The question addressed here is what biaxial strain in the (001) plane gives BaSrAl7Ge (P4mm) a volume per atom of 23.442 Å³, within 0.040 Å³. It is answered by a sequence of PET-OMat-S calculations in UPET. Calculations are available only at the following settings: 0, +1, +2 and +3 %.

The initial setting is 0 %, and the corresponding result is 22.876 Å³.

So far the result is too low. It is known that stretching a crystal usually gives it more volume. The search therefore moves to +2 %, which yields 23.417 Å³.

With this result inside the tolerance, the search is complete after two runs.